Among 12 crystals that contain titanium, we look for one with a density of 2.884 g/cm³, within 0.100 g/cm³, calculating the density with PBE+U in Quantum ESPRESSO for one candidate at a time.

The mean atomic mass is already known for every candidate and is listed below.

| candidate | structure | mean atomic mass (u) |
|---|---|---|
| TiGe2O6 | C222 | 32.12 |
| SrTiO3 | R3m | 36.70 |
| NaTi2BiO6 | P4mm | 42.37 |
| HfTiSi2O8 | I-4m2 | 34.21 |
| Li2TiSiO5 | P4/nmm | 18.87 |
| TiSiO4 | Cmmm | 23.32 |
| Sr2TiSnO6 | Fm-3m | 43.78 |
| SrTiO3 | cubic perovskite | 36.70 |
| TiC2O6 | C222 | 18.65 |
| BaSrTiO4 | I4mm | 48.12 |
| TiSi2O6 | C222 | 22.23 |
| PbTiO3 | P4mm | 60.61 |

For crystals that contain titanium, earlier results indicate that the density is mostly higher where the mean atomic mass is higher. We rely on this when choosing candidates. We begin with HfTiSi2O8, whose density comes out at 5.349 g/cm³. The value lies above the target, so we move to TiC2O6, whose lower mean atomic mass of 18.65 u should help. It gives 2.654 g/cm³. A linear estimate from the two latest results points to a mean atomic mass around 19.98 u, and Li2TiSiO5 (18.87 u) is the nearest candidate still left. It gives 2.982 g/cm³. The result falls within the tolerance, so this is the crystal the search was after.